Finding the pressure that gives Sb2CO5 (Imm2) a wanted lattice parameter c

The task: find the pressure at which Sb2CO5 (Imm2) has a lattice parameter c of 13.4231 Å, to within 0.0200 Å. Each run is a SevenNet-0+D3(BJ) calculation in SevenNet. Only the settings 0, 1.5, 3 and 4.5 GPa are available for runs.

At 1.5 GPa, the first result is 13.2893 Å.

So far the result is too low. We know that pressure usually shortens the lattice parameters, so we move to 0 GPa and get 13.4243 Å.

The result is within the tolerance, so no more runs are needed. The search took two runs.